Finding the number of layers that gives Ga2SeS (P-3m1) the wanted band gap

To find at which number of layers the band gap of Ga2SeS (P-3m1) comes to 1.50 eV, within 0.03 eV, we ran calculations with PBE+D3 in GPAW 26.7.0. All calculations used structures that had been relaxed beforehand with PBE+D3(BJ). Calculations can be run only at the following settings: 1, 2, 3 and 4 layers.

Starting at 3 layers, the calculation gives 1.57 eV. That is above the target, but one point does not tell which way to go. A run at 2 layers gives 1.86 eV. The last step went the wrong way, so the next run is at 4 layers, on the other side. It gives 1.49 eV. This meets the tolerance, and no further runs are needed.